At which biaxial strain in the (001) plane does the density of Hf2Ti3C2N3 (I4/mmm) come to 8.526 g/cm³, within 0.020 g/cm³? This is determined by calculations with PBE in Quantum ESPRESSO 7.5. No settings other than 0, +0.8, +1.6 and +2.4 % can be run.

The initial calculation is made at 0 % and returns 8.638 g/cm³. The result so far is too high, and stretching a crystal usually lowers its density. On that basis the search continues with +1.6 %, which returns 8.421 g/cm³. The last two runs, joined by a straight line, point to roughly +0.83 %. Run at +0.8 %: 8.528 g/cm³. This meets the target: at +0.8 % the value is 8.528 g/cm³, after three runs.